## Selecting among crystals that contain aluminium by band gap

Among 11 crystals that contain aluminium, one with a band gap of 0.66 eV, to within 0.05 eV, is sought. Each candidate is calculated in turn with PBEsol in VASP 6.6.1.

Earlier calculations provide the mean nearest-neighbour distance of all candidates. They are listed here.

\begin{tabular}{lr}
\hline
candidate & mean nearest-neighbour distance (Å) \\
\hline
Al7Sb2As2P3 (R3m) & 2.44 \\
AlRu3Si2 (P-3m1) & 2.51 \\
AlCoAg (P3m1) & 2.50 \\
AlGaP2S8 (C2) & 2.09 \\
AlCo6W (P-6m2) & 2.46 \\
Al5GaAs6 (Cm) & 2.46 \\
Al2Cu3Pt3 (R-3m) & 2.53 \\
AlIn3AsP3 (P1) & 2.45 \\
AlIn3P4 (I2\_12\_12\_1) & 2.46 \\
AlIn5Sb6 (P3m1) & 2.78 \\
Al2BAs3 (I-4m2) & 2.30 \\
\hline
\end{tabular}

Earlier results for crystals that contain aluminium show that those with a larger mean nearest-neighbour distance mostly have a smaller band gap. This trend guided the choice of candidates. For AlCoAg, the first candidate, the band gap comes out as 0.00 eV. Too low, so the search moves to a smaller mean nearest-neighbour distance. Al2BAs3, with 2.30 Å, gives 0.69 eV. The search ends with this crystal, which meets the target of 0.66 eV after two runs.